The goal is a minimum direct gap of 0.88 eV, within 0.10 eV, among 17 crystals that contain nitrogen. We calculate candidates one by one with SCAN in GPAW 26.7.0. A relaxation with PBEsol provides the crystal structures for these calculations.

The table lists the mean atomic mass of each candidate, which is already known.

| candidate | structure | mean atomic mass (u) |
|---|---|---|
| Li3InN2 | I4_1/amd | 27.28 |
| ScN | P6_3/mmc | 29.48 |
| TaNbN2 | Imm2 | 75.47 |
| GaIn2BN4 | P3m1 | 45.78 |
| AlIn2N3 | P3m1 | 49.77 |
| Ga2InN3 | P6_3mc | 49.38 |
| GaAl3N4 | P-43m | 25.84 |
| AlGaB2N4 | P-42m | 21.79 |
| ScGaInN3 | P3m1 | 45.25 |
| Li3BN2 | I4_1/amd | 9.94 |
| ScAlGaN3 | P3m1 | 30.61 |
| ScAlN2 | R-3m | 24.99 |
| AlBN2 | R3m | 16.45 |
| LiGe2N3 | Cmc2_1 | 32.37 |
| ScN | rock salt | 29.48 |
| Al3P2N | P3m1 | 26.15 |
| InAlN2 | I-42d | 42.45 |

Among crystals that contain nitrogen, a higher mean atomic mass mostly goes with a smaller minimum direct gap, according to earlier results. This guides which candidate we try. The first candidate is LiGe2N3, and its minimum direct gap comes out as 3.40 eV. Too high, so we pick AlIn2N3, with a higher mean atomic mass of 49.77 u, and get 0.63 eV. A straight line through the last two results puts the target at a mean atomic mass of about 48.20 u. Of the crystals left, Ga2InN3 comes nearest, with 49.38 u. It gives 0.90 eV. That makes this crystal the one we want, and we stop here.